## Determination of the shear strain between [1-100] and [0001] that yields a prescribed band gap in Si4SnC5 (R3m)

The shear strain between [1-100] and [0001] at which the band gap of Si4SnC5 (R3m) reaches 0.949 eV, within 0.009 eV, is sought here by calculations with PBE in ABINIT. The settings considered here are restricted to 0, +2.25, +4.5 and +6.75 %.

The search is begun at 0 %, where 1.076 eV is found. The first calculation used the setting at one end of the range and gave a value above the target. The search was accordingly restricted to the remaining side, where +4.5 % yielded 0.954 eV. This lies within the tolerance, and the search was concluded after two runs.